**Screening of crystals that contain carbon for a target Young's modulus**

The task was to find which of 12 crystals that contain carbon had a Young's modulus of 176.3 GPa, within 10.0 GPa. The Young's modulus was calculated with MACE-MPA-0 in MACE 0.3.16 for one candidate at a time.

For each candidate, the formation energy was known from earlier calculations. The values were as follows.

| candidate | structure | formation energy (eV/atom) |
|---|---|---|
| HfW5CN5 | P3m1 | −0.3177 |
| Ta3Al2SiC5 | P1 | −0.0463 |
| TiNb2CN2 | P-3m1 | −1.1038 |
| Ti2SnCN2 | P3m1 | −0.5921 |
| Rb4AuRhC4 | P-3m1 | 0.0083 |
| TiVCN | P3m1 | −0.9880 |
| Si3GeC2 | I-4m2 | 0.0429 |
| Ti2Nb2CN3 | I4/mmm | −1.2164 |
| Ge4Sn3C3 | Cm | 0.5710 |
| Ta2Mo2CN | I-4m2 | −0.3920 |
| Ta4NbW3C4 | Pm | −0.4078 |
| Hf3AlC2 | P6_3/mmc | −0.8485 |

Earlier results for crystals that contain carbon showed that those with a higher formation energy mostly had a lower Young's modulus, and this was used to guide the choice of candidates.

The search began with Hf3AlC2. Its Young's modulus came out as 288.1 GPa.

This was too high, so a crystal with a higher formation energy was chosen next: Ta2Mo2CN, whose formation energy was −0.3920 eV/atom. It gave 200.2 GPa.

The last two results, joined by a straight line, pointed to a formation energy of about −0.2679 eV/atom. The next candidate was therefore HfW5CN5, with −0.3177 eV/atom, and it gave 448.8 GPa.

The result for HfW5CN5 did not follow the rule of thumb and moved away from the target. Other factors besides the formation energy must have played a part, and the search went on. Since the result was above the target, I moved to a higher formation energy and took Si3GeC2 (0.0429 eV/atom). This gave 170.8 GPa.

The result was within the tolerance, so this crystal was the one looked for.